**Which thickness of a film with (110) faces gives the target density of states near the Fermi level in TiIn (P4/mmm)**

The question is what thickness of a film with (110) faces brings the density of states near the Fermi level of TiIn (P4/mmm) to 1.251 states/eV per atom, give or take 0.060 states/eV per atom. It is settled by PBEsol calculations in VASP 6.6.1. No setting other than 4.2, 6.3, 8.4 and 10.5 Å can be run.

Starting at 10.5 Å, the value comes out at 0.993 states/eV per atom. Since the first run sat at the edge of the available settings and its value was too low, the remaining settings all lie on one side. Of these, 6.3 Å is tried next and gives 1.453 states/eV per atom. With the target between the results at 6.3 Å and 10.5 Å, the run at 8.4 Å comes next and gives 1.237 states/eV per atom. The result is within the tolerance. The search is complete after three runs.